Goal: a phonon-limited resistivity at 300 K of 9.7 μΩ cm for Ti2AlC (P6_3/mmc), within 0.1 μΩ cm, set by pressure. All runs are PBEsol calculations in the unnamed plane-wave code. The available settings are limited to 0, 5, 10 and 15 GPa. No other values can be run.

The first run, at 0 GPa, gives 11.3 μΩ cm.

The first run already used a setting at the end of the range, and its value came out too high. That leaves only the settings on one side of it, so the next run uses 10 GPa. It gives 9.7 μΩ cm. That meets the target within the tolerance. The search stops here after two runs.